### MnFe3CoNi3 (Pmm2): maximum atomic spin moment as a function of pressure

The question addressed was at what pressure the maximum atomic spin moment of MnFe3CoNi3 (Pmm2) would be 2.86 μB, with a tolerance of 0.01 μB. It was answered by a series of PBEsol calculations in the unnamed code. The calculations were restricted to 0, 3, 6 and 9 GPa, and no other settings were available.

The initial setting was 9 GPa, for which 2.58 μB was obtained. Because the opening run sat at an extreme of the range and its result fell short of the target, the search continued from the one side left open. Setting 6 GPa was tried next and yielded 2.69 μB. A linear estimate from the last two runs placed the target near 1.4 GPa. The run was made at the closest available setting, 0 GPa, and gave 2.85 μB. The value was within the tolerance, so the search concluded after three runs.